Among 8 films that contain phosphorus, we look for an ionisation energy of 5.56 eV. A deviation of up to 0.08 eV is accepted. Candidates are calculated one by one with PBEsol, using GPAW 26.7.0.

Earlier calculations give the mean nearest-neighbour distance of each candidate:

```
candidate,crystal structure,film,mean nearest-neighbour distance (Å)
AlBP2(11-20),P3m1,3.5 Å,1.976
Cd2PI(11-20),P3m1,10.9 Å,2.562
K2Be2AsP(11-20),P-6m2,3.8 Å,2.387
Al2In3As2P3(010),Cm,4.1 Å,2.393
Sr3P4(010),Fdd2,4.3 Å,2.570
NaZnP(100),P4/nmm,12.0 Å,2.584
B2PN(11-20),P3m1,4.3 Å,1.596
Al6SbAs2P3(100),C2,18.0 Å,2.406
```

Earlier results for films that contain phosphorus give a useful rule. A larger mean nearest-neighbour distance mostly comes with a lower ionisation energy. So the mean nearest-neighbour distance guides the choice.

The search begins with NaZnP(100), which gives 3.72 eV.

Too low. We move to a smaller mean nearest-neighbour distance and pick AlBP2(11-20), whose mean nearest-neighbour distance is 1.976 Å. This gives 5.58 eV.

So the search ends with this crystal, close enough to 5.56 eV.